We determine the share of Ga replaced by In at which the band gap of AlGa3O6 (R3) reaches 3.3 eV, within 0.1 eV, using PBEsol calculations in the unnamed plane-wave code. Calculations are available only at 0, 33.3, 66.7 and 100 %.

The calculation at 33.3 %, the starting point, gives 2.7 eV. The value is too low. One run cannot indicate the direction, so we add a second run at 66.7 %, which gives 2.1 eV. The last step went the wrong way, so we try 0 % on the other side. This gives 3.3 eV. The target of 3.3 eV is thus met within the tolerance, and the search stops here.